Among 10 crystals that contain aluminium, we look for a minimum direct gap of 2.50 eV with a tolerance of 0.07 eV. The minimum direct gap of each candidate is calculated with PBEsol in VASP 6.6.1, one at a time. Earlier calculations give the mean nearest-neighbour distance of each candidate, as listed below.

\begin{tabular}{lrr}
\hline
candidate & structure & mean nearest-neighbour distance (Å) \\
\hline
AlIn6As2P5 & R3m & 2.53 \\
MgAl4SnN6 & Cm & 1.91 \\
Sc3AlCd2O8 & R-3m & 2.03 \\
InAlN2 & Cmmm & 2.11 \\
Ga3AlN4 & C2/m & 2.06 \\
Al4InSb5 & R3m & 2.68 \\
Al2InAs3 & Imm2 & 2.48 \\
LiAlH4 & P-43m & 1.66 \\
Al5Sb3Te3 & Pmm2 & 2.63 \\
Y2AlN3 & Immm & 2.23 \\
\hline
\end{tabular}

Among crystals that contain aluminium, a larger mean nearest-neighbour distance mostly goes with a smaller minimum direct gap, as earlier results show. We use this to choose among the candidates.

The first candidate is Al5Sb3Te3. Its minimum direct gap comes out as 0.81 eV.

To raise the result, we choose a smaller mean nearest-neighbour distance. The candidate InAlN2 (2.11 Å) gives 1.83 eV.

Linear estimate from the last two results: mean nearest-neighbour distance about 1.77 Å. The nearest remaining candidate, LiAlH4 at 1.66 Å, gives 5.08 eV.

From the last two results, a straight line points to a mean nearest-neighbour distance near 2.02 Å. Sc3AlCd2O8 is nearest among those left, with 2.03 Å, and gives 2.50 eV.

The result lies within the tolerance around the target, which makes this crystal the answer to the search.